Task: find which of 10 crystals of space group R3m has a band gap of 3.71 eV, within 0.20 eV. The band gap is calculated for one candidate at a time with HSE06 in VASP 6.6.1. Crystal structures come from a prior relaxation with r2SCAN.

The mean atomic mass of each candidate is already known:

```
candidate   mean atomic mass (u)
Cd5TeSeS3                   86.5
NaNbO3                      32.8
Sn2AsP                      85.8
BaPH                        56.4
AlBAs2                      46.9
ZrTiCN                      41.3
NaCNO                       16.3
Al4GaAsP4                   37.6
AlGa6Sb4N3                  69.6
ZnInAsTe                    95.7
```

In earlier results on crystals of space group R3m, mean atomic masses and band gaps mostly move in opposite directions, a higher mean atomic mass going with a smaller band gap. The search relies on this.

1. The first candidate is Cd5TeSeS3, with a band gap of 0.66 eV.
2. The result lies below the target, so the search moves to a lower mean atomic mass. ZrTiCN, at 41.3 u, gives 0.00 eV.
3. For ZrTiCN, the result moved the wrong way despite its mean atomic mass, so the rule of thumb is not exact. The search goes on. To raise the result, NaCNO is tried, with a lower mean atomic mass of 16.3 u. It gives 5.99 eV.
4. The linear estimate from the last two results is a mean atomic mass of about 25.8 u. The closest candidate left is NaNbO3, at 32.8 u, which gives 3.79 eV.

This crystal is the match, found after four runs.